# Data on Zr2Ni (I4/mcm): biaxial strain in the (100) plane and the resulting mean nearest-neighbour distance

The mean nearest-neighbour distance of Zr2Ni (I4/mcm) is to be brought to 2.646 Å, within 0.002 Å, by adjusting the biaxial strain in the (100) plane. Each setting is calculated with PBEsol using VASP. Calculations are available only at the following settings: -1.5, 0, +1.5 and +3 %.

A first calculation at 0 % gives 2.676 Å. It is known that stretching a crystal usually moves its atoms apart. With the current value too high, the next run therefore uses −1.5 % and returns 2.646 Å. The result agrees with the target of 2.646 Å within the tolerance, so the search stops here.